### Tuning the mean nearest-neighbour distance of InCu2Pd2SnBi2 (P3m1) by shear strain between [1-100] and [0001]

The question here concerns InCu2Pd2SnBi2 (P3m1): for what shear strain between [1-100] and [0001] is its mean nearest-neighbour distance equal to 2.670 Å, within 0.001 Å? I address it with r2SCAN, as implemented in VASP. The available data are limited to the settings 0, +1.12, +2.25 and +3.38 %.

The first run, at 0 %, gives 2.689 Å. I began at one end of the range of settings, and the result there was too high. All remaining candidates lie on the opposite side, so the second run uses +1.12 %. It gives 2.685 Å. That step was in the right direction but too short. The next run, further on at +3.38 %, gives 2.670 Å. With this result inside the tolerance, no further runs are needed. The search took three runs.